**Controlling the minimum direct gap of InSe (single layer) with the strain along the line at right angles to a shortest lattice vector under uniaxial stress**

Runs with PBE0@PBE in GPAW were used to locate the strain along the line at right angles to a shortest lattice vector under uniaxial stress at which the minimum direct gap of InSe (single layer) equals 2.92 eV to within 0.01 eV. The crystal structures were relaxed with PBE beforehand, and these calculations use those geometries. Only -1.2, 0, +1.2 and +2.4 % are available as settings for the runs.

The first run, at +2.4 %, gives 2.65 eV. The first result, taken at the outermost setting, was under the target. The search can only move one way from there, so 0 % followed, giving 2.84 eV.

A linear estimate from the last two points puts the target near -1.0 %. The closest setting that can be run is -1.2 %, and it gives 2.92 eV. With this result inside the tolerance, the search is complete after three runs.